## Strain along [001] under uniaxial stress as a route to a target volume per atom in In4As3P (P-43m)

Which strain along [001] under uniaxial stress gives In4As3P (P-43m) a volume per atom of 28.81 Å³, within 0.01 Å³, is determined here by calculations with PBE in GPAW 26.7.0. Runs could be performed at 0, +0.75, +1.5 and +2.25 % and at no other settings.

The first run, at 0 %, gives 28.62 Å³.

Here the value was too low, and stretching a crystal usually gives it more volume. The next setting chosen on that basis was +1.5 %, giving 28.74 Å³.

A straight line through the last two runs reaches the target at about +2.38 %. The nearest available setting is +2.25 %, which gives 28.81 Å³.

Since this is within the tolerance of the target value, the search was complete after three runs.